# Matching a target minimum direct gap across crystals of space group C2/m

This page follows a search among 15 crystals of space group C2/m for a minimum direct gap of 4.00 eV, within 0.20 eV. Each candidate gets its own PBEsol calculation in SIESTA. Previous calculations supply the mean nearest-neighbour distance for all candidates. We list them here.

```
candidate  mean nearest-neighbour distance (Å)
LaAlAu2O4                                2.010
ZrHf2GeO8                                2.052
ScAlO3                                   1.915
K4NiPdAs4                                2.733
Zr3Si2O10                                1.823
Sc3Ga2N5                                 2.131
TaNbO5                                   1.929
AgNbO3                                   1.959
LaInAu2O4                                2.083
NaN3                                     1.524
LaGaAu2O4                                2.036
Al3InO6                                  1.846
Y4SiO8                                   2.026
Li2HfO3                                  1.986
Si5Sn                                    2.392
```

We choose candidates using a trend from earlier results for crystals of space group C2/m: where the mean nearest-neighbour distance is larger, the minimum direct gap is mostly smaller. Our first calculation, for K4NiPdAs4, yields 0.18 eV. The value falls short, and LaAlAu2O4 (mean nearest-neighbour distance 2.010 Å, which is smaller) comes next, giving 1.54 eV. Since the value is too low, we try Zr3Si2O10, which has a smaller mean nearest-neighbour distance (1.823 Å). It gives 2.97 eV. Too low, so we pick NaN3, with a smaller mean nearest-neighbour distance of 1.524 Å, and get 4.11 eV. The search ends with NaN3, which gives 4.11 eV.